Which pressure gives SrO (rock salt) a band gap of 3.10 eV, to within 0.01 eV? Calculations with PBEsol in VASP 6.6.1 are used to find out. Consider only 0, 3, 6 and 12 GPa, since runs at any other setting are not possible here.

The run at 0 GPa returns 3.15 eV.

The first value is too high, and it was obtained at an end of the range. Only one direction is left. Setting 6 GPa gives 3.10 eV.

This meets the target of 3.10 eV within the tolerance. The search ends after two runs.